### Biaxial strain in the (0001) plane required for a target minimum direct gap in MgZnSe2 (P6_3mc)

The biaxial strain in the (0001) plane at which the minimum direct gap of MgZnSe2 (P6_3mc) reaches 1.301 eV, within 0.020 eV, is sought by calculations with LDA in GPAW. Runs are possible only at the following settings: 0, +1.2, +2.4 and +3.6 %.

The search is started at 0 %, where 1.571 eV is obtained. The first run was made at one end of the available settings, and its value was too high. Only settings on one side remain, so +2.4 % was run next. It gave 1.298 eV. With this, 1.301 eV is reached within the tolerance, and no further setting is tried.